# Finding the share of Hf replaced by Zr that gives HfSe3 (P2_1/m) a chosen mean nearest-neighbour distance

At which share of Hf replaced by Zr does the mean nearest-neighbour distance of HfSe3 (P2_1/m) reach 2.5414 Å, within 0.0004 Å? Calculations with r2SCAN+rVV10 in the unnamed plane-wave code answer this. For this question the available settings are 0, 25, 50, 75 and 100 %. No other values can be computed.

The result of the first run, at 25 %, is 2.5332 Å. The value is below the target, and a single run does not show which way to go. A second run at 75 % gives 2.5377 Å. The last step went the right way but not far enough, so the next run is at 100 %, further on. It gives 2.5414 Å. This is close enough to the target to fall within the tolerance, and the search finishes with three runs.